Goal: find among 13 crystals that contain nitrogen a crystal whose Young's modulus is 252 GPa, within 10 GPa. Each candidate was calculated separately with PBE in VASP. The table below lists the formation energy of each candidate, taken from earlier calculations.

| candidate | formation energy (eV/atom) |
|---|---|
| Al4PN3 (Pm) | -0.9848 |
| Si3N4 (P6_3/m) | -1.0982 |
| Al3AsPN (P3m1) | -0.4927 |
| Ta2WCN2 (Amm2) | -0.7319 |
| ScInN2 (P4/mmm) | -0.7333 |
| Ti3CN2 (P-3m1) | -1.4768 |
| Lu2InN3 (Immm) | -1.1537 |
| Zr2HfN3 (Immm) | -1.7662 |
| YAlIn2N4 (Cmmm) | -0.4688 |
| Al2AsN (P3m1) | -0.5020 |
| Ga3AsPN (P3m1) | -0.1555 |
| Mg4TiN4 (P-43m) | -0.6054 |
| ScGaInN3 (P-3m1) | -0.4975 |

We used a trend from earlier results for crystals that contain nitrogen: those with a higher formation energy mostly have a lower Young's modulus.

The first candidate was Ga3AsPN, and its Young's modulus came out as 108 GPa.

This was too low, so a crystal with a lower formation energy came next: Ta2WCN2, whose formation energy is -0.7319 eV/atom. It gave 458 GPa.

The last two results, on a straight line, pointed to a formation energy of about -0.3926 eV/atom. Among those left, YAlIn2N4 (-0.4688 eV/atom) was nearest. Its result was 229 GPa.

A straight line through the last two results put the target at a formation energy of about -0.4952 eV/atom. The nearest remaining candidate was ScGaInN3 (-0.4975 eV/atom), which gave 247 GPa.

This crystal met 252 GPa, which ended the search after four runs.